Matching a target band gap within a set of crystals of three elements

Which of 11 crystals of three elements has a band gap of 2.148 eV, within 0.080 eV? We calculate the band gap one candidate at a time with BLYP+D3 in SIESTA. We took structures that had already been relaxed with PBEsol.

Below, each candidate is listed with its mean atomic mass, which we already know.

```
candidate,structure,mean atomic mass (u)
Al3GaSb4,R3m,79.7
Al5In3P8,Cm,45.4
Al5In3As8,Cm,67.4
Ga3AlN4,P3m1,36.5
Al5In3N8,Cm,37.0
AlInO3,R3c,38.0
Ga3AlAs4,Pm,67.0
GeSiC2,R3m,31.2
BPO4,P3_121,17.6
Na7LiO8,C2/m,18.5
Na2CuP,Cmcm,35.1
```

Among crystals of three elements, a higher mean atomic mass has mostly gone with a smaller band gap in earlier results, which helps us decide what to try.

We start with GeSiC2, whose band gap comes out as 1.728 eV.

With the result below the target, the next choice is Na7LiO8, which has a lower mean atomic mass of 18.5 u. Its result is 2.012 eV.

Too low. We move to BPO4, whose mean atomic mass is lower at 17.6 u, and get 7.424 eV.

This search ends without a hit. The guiding rule, together with the three runs made, suggests a mean atomic mass somewhere from 17.6 u to 18.5 u, yet every candidate left to try sits outside that range. The nearest value came from Na7LiO8, at 2.012 eV.